The question: at which share of Mg replaced by Ba does the density of MgS (rock salt) reach 2.711 g/cm³, within 0.090 g/cm³? We answer it with PBEsol calculations in VASP. Only 0, 25, 50, 75 and 100 % can be used as settings.

We start at 100 %. The result is 4.434 g/cm³.

The first run used the setting at one end of the range, and its value came out too high. Only settings on one side remain, so 50 % is next. It gives 3.605 g/cm³.

The direction is right, so we keep going. At 0 %, the result is 2.697 g/cm³.

The tolerance is met, and no further run is needed.